For Ni2Cu7 (P-31m), the thickness of a film with (10-10) faces was sought at which the calculated mean nearest-neighbour distance equals 2.423 Å within 0.003 Å. All runs used PET-OMat-S in UPET. Only the settings 3.7, 7.5, 11.2 and 15 Å were accessible in the calculations.

The first run, at 15 Å, gives 2.482 Å. At the outermost setting the value already exceeded the target, which leaves settings on one side only. Of these, 7.5 Å is run next, with a result of 2.450 Å.

Still short of the target, the search continues further on at 3.7 Å, where the result is 2.422 Å. This lies within the tolerance, so the search ends here.

Listed in the following table, in the order in which they were carried out, are all runs described above.

```
thickness (Å)  mean nearest-neighbour distance (Å)
15                                           2.482
7.5                                          2.450
3.7                                          2.422
```